Screening crystals of space group P4/mmm for a desired formation energy

The aim is to identify which of 13 crystals of space group P4/mmm has a formation energy of −0.77 eV/atom, to within 0.08 eV/atom. The formation energy is calculated with MS2 in VASP, one candidate at a time. Earlier calculations provide the mean nearest-neighbour distance for every candidate. These values are collected below.

```
candidate  mean nearest-neighbour distance (Å)
BaSn2PbO6                               2.2101
TiRu2Mo                                 2.6244
CdSnSe2                                 2.8984
ZnNi                                    2.4790
HfTaCN                                  2.2312
SrHf2SnO6                               2.2162
ZrCrN2                                  2.1874
Al3Ni2Pt                                2.5082
TiIn                                    2.9600
CuAg                                    2.6877
TaW2Mo                                  2.7465
Ti2AlRu3                                2.6160
TiAl                                    2.8011
```

For crystals of space group P4/mmm, previous results suggest that the mean nearest-neighbour distance and the formation energy tend to rise together: those with a larger mean nearest-neighbour distance mostly have a higher formation energy. This serves as a guide in the present search.

The first candidate is CdSnSe2, with a formation energy of −0.43 eV/atom.

The result is above the target, which points to a crystal with a smaller mean nearest-neighbour distance. For TaW2Mo, with a mean nearest-neighbour distance of 2.7465 Å, the value obtained is −0.07 eV/atom.

With TaW2Mo, the result diverged from the target in spite of the rule of thumb, which suggests that more than the mean nearest-neighbour distance is involved. To lower the result, a candidate with a smaller mean nearest-neighbour distance is selected, namely Al3Ni2Pt (2.5082 Å). It yields −0.75 eV/atom.

This crystal is therefore the one that was sought, and the search ends after three runs.